A maximum zone-centre phonon frequency without LO shift of 199 cm⁻¹, within 5 cm⁻¹, is the target of this search among 12 crystals of space group P422. For each candidate, the maximum zone-centre phonon frequency without LO shift is obtained from a separate MACE-MPA-0 calculation in MACE. Below, each candidate is listed with its bulk modulus from earlier calculations.

```
candidate   bulk modulus (GPa)
ZrWTe8                      38
Mn2ZnIn8Cu                  52
HfWS8                       52
TiWTe8                      37
TaNbTe8                     42
TaNbSe8                     51
Mn2In8NiCu                  57
CoNiW8Si2                  319
TaNbS8                      54
Mn2In8CuAg                  53
HfWSe8                      43
HfWTe8                      36
```

The choice of candidates is guided by earlier results for crystals of space group P422, in which a higher bulk modulus mostly goes with a higher maximum zone-centre phonon frequency without LO shift.

The first candidate is TaNbS8, for which a maximum zone-centre phonon frequency without LO shift of 276 cm⁻¹ is obtained. A lower bulk modulus is sought in the next candidate because the last result lies above the target. This leads to HfWTe8, with 36 GPa, which gives 150 cm⁻¹. From the last two results, a linear estimate points to a bulk modulus of roughly 43 GPa. Among those left, HfWSe8 is closest with 43 GPa. It returns 198 cm⁻¹. The target is thereby met within the tolerance, and this crystal is taken as the one looked for.